# Matching a prescribed elastic constant C11 within a set of crystals of space group P4/mmm that contain oxygen

Aim: a crystal among 12 crystals of space group P4/mmm that contain oxygen with an elastic constant C11 of 297 GPa, within 3 GPa. Method: SevenNet-0+D3(BJ) in SevenNet, one candidate at a time. The table below lists the volume per atom of each candidate, taken from earlier calculations.

```
candidate  volume per atom (Å³)
Ba2TiPbO6                14.426
KLaZr2O6                 14.354
NaHf2BiO6                13.614
KLaSn2O6                 13.575
ZrAl2PbO6                10.323
NaZr2BiO6                14.111
LiSn2BiO6                13.243
NaSn2BiO6                13.314
Ba2TaAlO6                12.961
LiTi2BiO6                11.542
SrCaHf2O6                13.801
Ba2HfPbO6                15.303
```

Among crystals of space group P4/mmm that contain oxygen, a larger volume per atom has mostly gone with a lower elastic constant C11 in earlier results. I let this guide my choice.

The first candidate is LiSn2BiO6, which gives 290 GPa.

Too low. The next candidate has a smaller volume per atom: LiTi2BiO6 (11.542 Å³). The result is 325 GPa.

The linear estimate points to a volume per atom of about 12.903 Å³. I take Ba2TaAlO6, whose volume per atom of 12.961 Å³ is nearest among the remaining ones, and get 298 GPa.

That matches the target of 297 GPa within the tolerance, and I stop after three runs.